Which of 13 crystals of space group C2/m has a band gap of 4.925 eV, within 0.200 eV? The band gap is calculated for one candidate at a time, with mBJ in VASP. The structures used here were obtained beforehand by relaxation with PBEsol. For all candidates, the mean atomic mass is known beforehand. The values are listed below.

\begin{tabular}{lr}
\hline
candidate & mean atomic mass (u) \\
\hline
GaInCu2O4 & 47.0 \\
Zr3SiO8 & 35.8 \\
Na2MgGeO4 & 25.9 \\
In2Si2O7 & 36.2 \\
HfSnO4 & 60.2 \\
Ti3SiO8 & 25.0 \\
Pb4TeSe3 & 149.2 \\
Li2MgGeO4 & 21.9 \\
Li2YBiS4 & 55.0 \\
Si2GeSnO8 & 31.3 \\
Li2InBiS4 & 58.2 \\
Li2LaBiS4 & 61.3 \\
AlGaO3 & 28.9 \\
\hline
\end{tabular}

In the earlier results for crystals of space group C2/m, the band gap was mostly smaller for crystals whose mean atomic mass is higher. This trend guided the order in which candidates were examined.

The first candidate is Li2LaBiS4, and its band gap comes out as 2.361 eV. The last value lies below the target. Moving to a lower mean atomic mass, Li2MgGeO4 (21.9 u) is calculated, and 5.579 eV is obtained. A straight line through the last two results puts the target at a mean atomic mass of about 29.9 u. Of the remaining candidates, AlGaO3 comes closest with 28.9 u, and it gives 5.450 eV. Since the value is too high, a candidate with a higher mean atomic mass is chosen. In2Si2O7 (36.2 u) gives 5.074 eV. The target 4.925 eV is thereby met, so this crystal was taken as the one looked for.